We are given 11 crystals of four elements. We look for one whose refractive index at 193 nm equals 2.453 to within 0.040. Each candidate is calculated separately with HSE06 in VASP. We already know the band gap for every candidate from earlier calculations. They are collected in the following table.

```
candidate           band gap (eV)
Mg3ZnSe2S2 (Pm)             3.351
K2TaNbO6 (R3m)              3.632
ScAg2SbS4 (P2/m)            0.960
ScInAg2S4 (P2/m)            2.011
Mg2InAgS4 (I-42m)           2.873
Sc2CuAgS4 (P222_1)          2.449
ScAg2AsS4 (P2/m)            0.844
AlGa2Ag3S6 (P31c)           2.108
Mg2GaAgS4 (I-42m)           3.296
SrCaTi2O6 (P4/mmm)          3.362
Sr2ZrSnO6 (P4/mmm)          4.360
```

Earlier results give us a guide for crystals of four elements. The band gap and the refractive index at 193 nm mostly rise together in them. So a larger band gap points to a higher refractive index at 193 nm.

1. A first calculation for ScInAg2S4 yields a refractive index at 193 nm of 2.296.
2. The last result lies below the target. We pick Sc2CuAgS4, since its band gap of 2.449 eV is larger. Its result is 2.034.
3. With Sc2CuAgS4, the search took a step backwards. The band gap is evidently not the only influence. We keep searching. We are below the target. We therefore move to a larger band gap. The candidate K2TaNbO6 has 3.632 eV and gives 2.314.
4. A linear estimate from the last two results suggests a band gap of about 4.219 eV. Among those left, Sr2ZrSnO6 is nearest, at 4.360 eV. Its result is 2.474.

The value matches the target within the tolerance. This crystal is the one sought, found after four runs.